The biaxial strain in the (010) plane giving Mg2ZnO3 (Immm) a minimum direct gap of 3.10 eV (within 0.02 eV) is sought. Each run uses revPBE in SIESTA 5.4.2. Runs are available only at -2, -1, 0, +1 and +2 %.

At +2 %: 2.96 eV. Result of the first run is below the target. That run already sat at the limit of the range, so the search can only move one way. +1 % gives 3.09 eV. The result is close enough to 3.10 eV. Search ends.